Calculations with PBE in Quantum ESPRESSO 7.5 are used to determine the pressure at which RbGeIBr2 (P4/mmm) attains a lattice parameter c of 5.504 Å, to within 0.020 Å. The calculations, however, can be carried out only at the settings 0, 2, 4 and 8 GPa, and the answer must therefore be sought among these values.

The first run, at 2 GPa, gives 5.784 Å. It is known that pressure usually shortens the lattice parameters. With the current value too high, this fixes the side on which the search must continue, and the run with 4 GPa returned 5.662 Å. A straight line through the last two runs reaches the target at about 6.6 GPa. The nearest available setting is 8 GPa, which gives 5.490 Å. With this value inside the tolerance, the search comes to an end.